The task is to pick, from 8 crystals that contain indium, the one whose band gap is 1.080 eV within 0.040 eV. We work through the candidates one by one, using PBEsol in FLEUR MaX-R8.1. The geometry of each crystal comes from an earlier relaxation with r2SCAN, a separate method.

For every candidate, the mean atomic mass is already known. The table lists it.

```
candidate    structure  mean atomic mass (u)
GaInSbP           P4mm                  84.3
AlGaIn2AsP3       Amm2                  61.8
In2Ni3Ag        P6/mmm                  85.6
ScInN2            Cmmm                  46.9
In4CN2O          I-42m                  64.4
Y2Sc3InN6         C2/m                  42.6
InTlAg2S4          I-4                  82.9
InAlN2           P-4m2                  42.5
```

Earlier results for crystals that contain indium show that those with a higher mean atomic mass mostly have a smaller band gap. We can use this to guide our choice.

1. Our first calculation is for In4CN2O, with a result of 0.000 eV.
2. We are below the target, so we go to InAlN2, whose mean atomic mass of 42.5 u is lower. This gives 1.098 eV.

This crystal matches the target closely enough, and the search is complete.